The mean nearest-neighbour distance of Ge5Se3S2 (C2/m) should come to 2.7523 Å, within 0.0010 Å. Calculations in MACE with MACE-MPA-0 show at which pressure this happens. Runs are possible only at 0, 0.5, 1 and 1.5 GPa.

The first run, at 0 GPa, gives 2.7559 Å. The current result is too high. It is known that pressure usually brings the atoms closer together. This points to 1 GPa, which gives 2.7417 Å.

The target lies between the results at 0 GPa and 1 GPa, so the next run uses 0.5 GPa, between the two. It gives 2.7485 Å. 0 GPa and 0.5 GPa sit next to each other in the list of settings. Their results enclose 2.7523 Å, but each misses it by more than the tolerance. The search stops here with 0 GPa as the closest, at 2.7559 Å. A straight line between the two points crosses the target near 0.24 GPa.